## Selection of a crystal with a given ionisation energy from films that contain oxygen

Which of 14 films that contain oxygen has an ionisation energy of 6.333 eV, within 0.100 eV? The ionisation energy is calculated with rVV10 in VASP, one candidate at a time. Prior to these calculations, all structures were relaxed using PBEsol.

Values of the band gap are available for all candidates from earlier calculations. They are set out in the following table.

| candidate | crystal structure | film | band gap (eV) |
|---|---|---|---|
| HfO2(100) | Pca2_1 | 5.2 Å | 3.96 |
| In2Si2O7(110) | C2/m | 15.6 Å | 2.25 |
| Mg2CdO3(010) | Immm | 8.9 Å | 1.78 |
| Al2O3(11-20) | R3m | 9.1 Å | 3.22 |
| Ba2HfO4(001) | I4/mmm | 20.0 Å | 2.56 |
| Ti2SiO3(11-20) | – | 8 Å, Si at the surface | 0.39 |
| SiO2(110) | rutile | 11.9 Å | 3.87 |
| YNbO4(001) | P2/c | 10.5 Å | 3.60 |
| Ga2O3(0001) | R-3c | 4.5 Å | 2.24 |
| Ta3P3Se2O13(100) | – | 10 Å, Se at the surface | 0.74 |
| Li2O(311) | – | 14 Å, Li at the surface | 2.52 |
| TaPO5(100) | – | 10 Å, O at the surface | 2.48 |
| Li9AgO5(311) | – | 14 Å, Ag at the surface | 1.01 |
| LiTaO3(11-20) | R3c | 7.7 Å | 3.10 |

The choice is guided by earlier results for films that contain oxygen, in which the ionisation energy is mostly higher where the band gap is larger.

1. For HfO2(100), the first candidate, an ionisation energy of 7.541 eV is calculated.
2. The value exceeds the target. Next, LiTaO3(11-20) is chosen for its smaller band gap (3.10 eV), and 7.143 eV is obtained.
3. A straight line through the last two results puts the target at a band gap of about 1.35 eV. Of the remaining candidates, Li9AgO5(311) comes nearest (1.01 eV) and gives 4.969 eV.
4. By a straight line through the last two points, the target lies near a band gap of 2.32 eV. In2Si2O7(110), with 2.25 eV, comes closest and gives 7.407 eV.
5. A straight line through the last two results puts the target at a band gap of about 1.70 eV. Of the candidates left, Mg2CdO3(010) comes nearest, at 1.78 eV. It gives 5.186 eV.
6. A straight line through the last two results puts the target at a band gap of about 2.02 eV. Of the candidates left, Ga2O3(0001) comes nearest, at 2.24 eV. It gives 6.307 eV.

The crystal looked for is thus identified, its result matching the target of 6.333 eV.